### Search for the pressure that yields a specified band gap in WSe2 (P6_3/mmc)

Calculations with PBE+D3(BJ), performed in GPAW, are used to find the pressure that brings the band gap of WSe2 (P6_3/mmc) to 0.64 eV within 0.02 eV. Runs can be carried out at 0, 1.5, 3 and 6 GPa and at no other settings.

A first run at 3 GPa gives 0.69 eV. As the value is too high and one run gives no indication of the direction to take, the calculation is repeated at 1.5 GPa, yielding 0.76 eV. The result moved away from the target, and the search is continued in the opposite direction at 6 GPa, where 0.57 eV is obtained. The search was ended without a match. Although 0.64 eV lies between the results of 3 GPa and 6 GPa, adjacent in the set of available settings, both deviate by more than the tolerance. The nearest value, 0.69 eV, was obtained with 3 GPa, and interpolation places the target at about 4.2 GPa.